Using MACE-MPA-0 in MACE, I look for the biaxial strain in the (10-10) plane at which the volume per atom of Pd2Ir2SiGe (P3m1) equals 15.342 Å³, within 0.010 Å³. Runs are available at 0, +0.5, +1 and +1.5 % and at no other setting.

At 0 %, the first result is 15.192 Å³.

With the value too low, I look at what we know: stretching a crystal usually gives it more volume. This points me to +0.5 %, and that run gives 15.266 Å³.

Drawing a straight line through the last two results, I expect the target near +1.01 %. I run the closest available setting, +1 %, and get 15.344 Å³.

The result lies within the tolerance, so I am done after three runs.